It was to be found at which biaxial strain in the (001) plane the strain normal to the plane of In4Sb2AsP (I-4) comes to 1.77 %, within 0.20 %. For this, calculations were run with LDA in VASP. The answer has to be looked for among -1.5, -0.75, +0.75 and +1.5 %, since runs are possible at these settings only.

First, a run at +0.75 % was made, giving -0.85 %.

Because the result so far was too low and a crystal that is stretched in a plane usually gets thinner across it, -0.75 % was chosen next. It gave 0.88 %.

A straight line through the last two results gives about -1.52 % for the target. The nearest available setting is -1.5 %, which gave 1.72 %.

At -1.5 %, the value of 1.72 % meets the target. The search took three runs.

For reference, the runs are collected in the table below, in order of execution.

| strain (%) | normal strain (%) |
|---|---|
| 0.75 | -0.85 |
| -0.75 | 0.88 |
| -1.5 | 1.72 |